# Finding the biaxial strain in the (001) plane at which Zr2Ti3N5 (C2/m) reaches a target mean nearest-neighbour distance

This section seeks the biaxial strain in the (001) plane that brings the mean nearest-neighbour distance of Zr2Ti3N5 (C2/m) to 2.142 Å, within 0.001 Å. The calculations are done with PBE in VASP. Only the settings -1.5, -0.75, 0, +0.75 and +1.5 % were available for the runs.

Starting at -0.75 %, the calculation gives 2.140 Å. It is known that stretching a crystal usually moves its atoms apart. With the present value too low, the next run therefore uses 0 %, which yields 2.145 Å. Neither of the adjacent settings -0.75 % and 0 % meets the tolerance, although the target of 2.142 Å lies between their results. The closest result belongs to -0.75 %, with 2.140 Å. A linear estimate between the two puts the crossing at roughly -0.45 %.